The task is to find the pressure at which La (bcc) has a density of states near the Fermi level of 2.70 states/eV per atom, to within 0.01 states/eV per atom. The calculations use r2SCAN in GPAW. The runs were limited to 0, 1, 2 and 4 GPa, and any answer has to be chosen from among these settings.

The first run, at 4 GPa, gives 2.58 states/eV per atom.

Run one used an extreme setting and fell short of the target. With only one direction left to try, 1 GPa came next and gave 2.70 states/eV per atom. This is close enough to 2.70 states/eV per atom to stop, after two runs in total.